The goal is a band gap of 1.01 eV for MoS2 (R3m), within 0.05 eV. We vary the number of layers and calculate with RPBE in Quantum ESPRESSO 7.5. The structures come from an earlier relaxation with PBE+D3(BJ). Calculations are available only at 1, 2, 3 and 5 layers.

The search begins at 1 layer, with a result of 1.78 eV.

The search began at an end of the available settings. That result exceeds the target. The next candidate is 3 layers, on the only side left. It yields 1.03 eV. The result lies within the tolerance. The search ends after two runs.